This part asks at which volume per atom the band gap of InP (zinc blende) comes to 1.28 eV, with a tolerance of 0.02 eV. To answer this, calculations were run with r2SCAN+D4 in VASP. No settings other than 24.16, 24.491, 24.663, 24.833, 25.001, 25.167, 25.332, 25.511, 25.67, 26.021 and 26.531 Å³ can be used in the calculations.

A first run is made at 26.531 Å³, and it gives 0.86 eV. Since the first result was too low and it came from the setting at the very end of the range, the search had to move in the only direction left. This led to 25.332 Å³, which gave 1.13 eV.

The last two results suggest, using a straight line, that the target lies at about 24.67 Å³. The run at 24.663 Å³, the nearest available setting, gives 1.29 eV. The result is within the tolerance, so the search is complete after three runs.

The table below lists all the runs described above, in the order in which they were made.

| volume per atom (Å³) | band gap (eV) |
|---|---|
| 26.531 | 0.86 |
| 25.332 | 1.13 |
| 24.663 | 1.29 |